This entry records a search over biaxial strain in the (001) plane for SiGeSn2O8 (Pmmm). The target is a band gap of 1.565 eV, within 0.020 eV, and each run is an r2SCAN+rVV10 calculation in VASP. I used structures relaxed with PBEsol as input for these calculations. The available runs cover -1, -0.5, 0, +0.5 and +1 % and nothing in between.

Starting at 0 %, I obtain 1.731 eV. The value is too high. With a single run I cannot tell the direction, so I make a second run at −0.5 %, which gives 1.816 eV. By a linear estimate from the last two runs, the target lies near +0.98 %. I run the closest available setting, +1 %, and get 1.561 eV. That is within the tolerance, so I ended the search here after three runs.